Among 9 crystals that contain oxygen, we look for one with a band gap of 1.14 eV, to within 0.10 eV. Each candidate is calculated in turn, with PBE in GPAW. Before these calculations, the crystal structures were relaxed with a different method, r2SCAN.

The mean atomic mass is already known for every candidate, as listed below.

```
candidate   structure  mean atomic mass (u)
HfSi2SnO8        Imm2                  40.1
HfWO5            Pmm2                  63.2
InAgO2           R-3m                  63.7
SnSiO4           Cmmm                  35.1
MgZnGe2O4          Cm                  37.4
SiGe3O8            C2                  31.2
Ba3SrTi2O8       Amm2                  51.7
Cd2Sn3O8         C2/m                  54.5
AgSbO3            R-3                  55.5
```

We can use a trend from earlier results. For crystals that contain oxygen, the band gap is mostly smaller where the mean atomic mass is higher.

Our first calculation, for HfWO5, gives 0.24 eV. Below the target, so we choose Cd2Sn3O8, whose mean atomic mass of 54.5 u is lower, and obtain 1.24 eV. That matches 1.14 eV within the tolerance, so this crystal is our answer.